Which of 10 sheets that contain sulfur has an effective hole mass of 0.34 mₑ within 0.03 mₑ? The effective hole mass is calculated with PBE+D3(BJ) in CP2K 2026.2, one candidate at a time.

The minimum direct gap of each candidate, known from earlier calculations, is listed below.

```
candidate	form	minimum direct gap (eV)
Sn2SeS3	single layer	1.14
SI2O6	single layer	2.19
SnSeS	3 layers	0.94
LuBiS2O	single layer	0.95
In4TeSe2S	single layer	1.43
Sb6Te6Se2S	2 layers	0.42
CaBiS2F	single layer	0.72
GeSn3S8	single layer	1.23
MgAl2S4	single layer	2.23
GeSnS4	2 layers	1.12
```

Among sheets that contain sulfur, a larger minimum direct gap has mostly gone with a larger effective hole mass in earlier results. The choice is guided by this. The first candidate, SI2O6, gives 0.79 mₑ. Too high. The next candidate has a smaller minimum direct gap: GeSnS4, at 1.12 eV, gives 0.59 mₑ. This is too high, so a crystal with a smaller minimum direct gap follows: Sb6Te6Se2S (0.42 eV), which gives 0.32 mₑ. This is the crystal sought, and the search ends.